The question here is which share of Mn replaced by W sets the density of MnB2 (R-3m) to 6.794 g/cm³, within 0.600 g/cm³, and we answer it with r2SCAN calculations in VASP 6.6.1. Only the settings 0, 50, 75 and 100 % are open to calculation.

At 75 %, the first run yields 10.664 g/cm³.

Since the result is too high and one run does not fix the direction, a second run follows at 50 %. It gives 8.860 g/cm³.

Drawing a straight line through the last two results, we expect the target at about 21 %. The nearest setting, 0 %, yields 5.643 g/cm³.

No available setting meets the target. The neighbours 0 % and 50 % bracket 6.794 g/cm³, yet both miss it by more than the tolerance. 0 % comes closest, at 5.643 g/cm³, and linear interpolation places the target near 18 %.